Selecting among crystals of space group R-3m by their longitudinal speed of sound

Our target is a longitudinal speed of sound of 8.77 km/s, within 0.20 km/s, among 15 crystals of space group R-3m. Candidates are calculated one at a time with r2SCAN in the unnamed plane-wave code. For reference, the table below lists the volume per atom of each candidate, taken from earlier calculations.

```
candidate  volume per atom (Å³)
AlInAu2O4                12.860
ZrW3C4                   10.926
In2AsP                   21.833
Sc3GaN4                  10.868
Ti2Ni3S2                 13.425
ZnCdO2                   11.311
ZrTaC2                   11.985
CsCrS2                   23.123
Mn4GeTe5                 25.556
Sc3InN4                  11.690
TaV2B6                    8.291
Ta2VB6                    8.742
HfZn3Al3                 17.875
Mg2Ni3N                  11.475
Sc3AlN4                  10.597
```

In earlier results for crystals of space group R-3m, candidates with a larger volume per atom mostly had a lower longitudinal speed of sound, so we let the volume per atom steer the search. The search starts with Sc3InN4, which gives 8.50 km/s. This is too low, so we turn to a crystal with a smaller volume per atom: ZrW3C4, whose volume per atom is 10.926 Å³. It gives 6.70 km/s. Contrary to the rule of thumb, ZrW3C4 takes us further from the target. The volume per atom evidently does not decide everything, and the search goes on. To bring the result up, we pick a crystal with a smaller volume per atom, namely TaV2B6 (8.291 Å³), and obtain 8.90 km/s. The result falls within the tolerance, so this is the crystal the search was after.